We run VASP 6.6.1 with PBEsol on LiCl (rock salt) and change the biaxial strain in the (110) plane until the mean nearest-neighbour distance lands on 2.541 Å, within 0.004 Å. We can only run calculations at -3, -1.5, 0, +1.5 and +3 %, so those are the settings we have to work with.

We start at 0 % and get 2.530 Å.

Right now we are too low. Here the physics helps: stretching a crystal usually moves its atoms apart. That points us to +1.5 %, which gives 2.540 Å. We are within the tolerance now, so we can stop. In total it takes two runs.